Which of the 10 crystals that contain oxygen has a band gap of 2.8 eV, to within 0.1 eV? The band gap is calculated for one candidate at a time with optB88-vdW in Quantum ESPRESSO. These calculations start from structures that had already been relaxed with PBEsol. The mean atomic mass of each candidate is already known and is listed below.

```
candidate  structure  mean atomic mass (u)
LaCO            C2/m                  55.6
HfTi3O8         Cmmm                  37.5
Sc3GaO6           R3                  30.1
LiTaO3           R3c                  47.2
YCO             C2/m                  39.0
ZrHfO4         P-4m2                  55.6
ZnWO4           P2/c                  52.2
Ba2ZnTeO6      Fm-3m                  56.4
Al3GaO6           R3                  24.7
NaTaO3           R3c                  50.4
```

In earlier results for crystals that contain oxygen, crystals whose mean atomic mass is higher mostly have a band gap that is smaller. This trend steers the search.

For the first candidate, LiTaO3, the result is 3.8 eV.

Too high. The next choice is Ba2ZnTeO6, whose mean atomic mass of 56.4 u is higher, and it yields 0.8 eV.

The last two results, joined by a straight line, indicate a mean atomic mass of around 50.3 u. The closest candidate still available is NaTaO3 (50.4 u). Its result is 2.8 eV.

That matches the target within the tolerance, and the search stops.